For Hf3Se2S4 (P-3m1) we set out to find the biaxial strain in the (0001) plane at which its band gap reaches 0.208 eV, within 0.030 eV, by calculation with r2SCAN in GPAW. We took the crystal structures as relaxed earlier with PBE+D3(BJ). The set of settings we were able to run comprises -1, 0, +1 and +2 % and nothing else.

At 0 %, the first calculation returned 0.399 eV. The result lay too high. To learn which way to move, we ran a second calculation at -1 %, giving 0.202 eV. Since this is within the tolerance, the search was complete. By interpolation between the runs, exactly 0.208 eV corresponds to a setting of about -0.97 %.